So here's the problem: for Y2C3 (I-43d), what biaxial strain in the (001) plane gives a density of 4.977 g/cm³, to within 0.007 g/cm³? We'll work it out with SevenNet-0 calculations in SevenNet 0.13.0. We can only run the calculation at a fixed set of settings, namely 0, +0.75, +1.5 and +2.25 %.

At 0 %, the first calculation comes out at 5.028 g/cm³. The current value is too high. It is known that stretching a crystal usually lowers its density. Following that, the next setting is +1.5 %, with a result of 4.929 g/cm³. A linear estimate from the last two points puts the target near +0.77 %. So we go to +0.75 %, the closest available setting, and get 4.977 g/cm³. That meets the target of 4.977 g/cm³ within the tolerance. The search took three runs in total.